# Finding the biaxial strain in the (001) plane that gives Mg2ZnCdO4 (Pm) a chosen density

Target: a density of 4.60 g/cm³ for Mg2ZnCdO4 (Pm), within 0.01 g/cm³. The setting to vary is the biaxial strain in the (001) plane. All runs use PBEsol in VASP 6.6.1. Settings are fixed in advance. They are -2, -1, 0, +1 and +2 %, and runs are possible at these only.

The first run is at 0 %. It gives 4.68 g/cm³. The value so far is too high. It is known that stretching a crystal usually lowers its density. The next setting is therefore +2 %. It gives 4.60 g/cm³. This is within the tolerance. The search ends.